## Search over share of Pb replaced by Sn for a chosen mean nearest-neighbour distance in LaPb3 (Cu3Au type)

The question is which share of Pb replaced by Sn gives LaPb3 (Cu3Au type) a mean nearest-neighbour distance of 3.3840 Å, within 0.0040 Å. It is answered by calculations with LDA, carried out in CP2K. Calculations are available only at the following settings: 0, 33.3, 66.7 and 100 %.

A first calculation at 100 % gives 3.3346 Å.

The first run was made at a setting at one end of the range, and its value was too low, so only settings on one side remain. The next run therefore uses 33.3 %, which gives 3.3829 Å. This is within the tolerance, and the search ends after two runs.